Among 15 crystals of two elements, we search for one with a volume per atom of 13.49 Å³, within 0.70 Å³, calculating each candidate in turn with PBEsol+D3(BJ) in VASP 6.6.1. The following table gives the known mean atomic mass of each candidate.

```
candidate           mean atomic mass (u)
SnO2 (fluorite)                    50.24
InSb3 (Fm-3m)                     120.03
ZnS (P6_3mc)                       48.72
HfO2 (fluorite)                    70.16
YSb (rock salt)                   105.33
BiTe (rock salt)                  168.29
Rh3Ir (Cu3Au type)                125.24
PbSe (rock salt)                  143.09
CuO (Cccm)                         39.77
TaSi2 (P6_422)                     79.04
PtSe2 (CdI2 type)                 117.67
Bi2Se3 (R-3m)                     130.97
Cd3Ir (Cu3Au type)                132.36
In3Bi (Cu3Au type)                138.36
GaSb3 (Fm-3m)                     108.75
```

The search draws on a trend in earlier results for crystals of two elements. Those with a higher mean atomic mass mostly show a larger volume per atom. First up is YSb, yielding 27.53 Å³. Since the value lies above the target, we choose CuO for its lower mean atomic mass, 39.77 u. Its result is 10.45 Å³. A straight line through the last two results puts the target at a mean atomic mass of about 51.44 u. Of the remaining candidates, SnO2 comes nearest with 50.24 u, and it gives 10.82 Å³. The result falls short. The next candidate, HfO2, has a higher mean atomic mass of 70.16 u and yields 10.40 Å³. Against expectation, HfO2 takes the result further from the target. The mean atomic mass clearly does not settle everything, and the search goes on. Since the value lies below the target, we choose TaSi2 for its higher mean atomic mass, 79.04 u. Its result is 13.88 Å³. This crystal fits the target, and the search finishes after five runs.